Which share of Ti replaced by Hf gives TiN (rock salt) a bulk modulus of 289.3 GPa? A deviation of up to 2.0 GPa is accepted. The bulk modulus is calculated with SevenNet-l3i5 in SevenNet. Calculations can be done for 0, 25, 50, 75 and 100 % and for no other setting.

The first setting tried is 25 %. It yields 273.9 GPa. That is too low. One run does not show which way to go, so we try 0 %. This gives 290.2 GPa. At 0 % we have 290.2 GPa, close enough to 289.3 GPa. The search ends after two runs. Between the runs, interpolation gives about 1.4 % for exactly 289.3 GPa.